# Choice of the pressure for a prescribed static permittivity of LiBO2 (P2_1/c)

At which pressure does LiBO2 (P2_1/c) attain a static permittivity of 5.8 (tolerance 0.1)? This is addressed with PBEsol calculations performed in VASP 6.6.1. Calculations are available only at the following settings: 0, 2, 4 and 6 GPa.

Starting at 6 GPa, the calculation returns 6.3.
An extreme setting was tried first. Its result was too high, which leaves only the settings on one side of it. Of these, 2 GPa is run next and gives 5.5.
From a straight line through the last two runs, the target lies at about 3.5 GPa. The run at 4 GPa, the closest available setting, gives 5.8.
The target of 5.8 is thus reached within tolerance after three runs.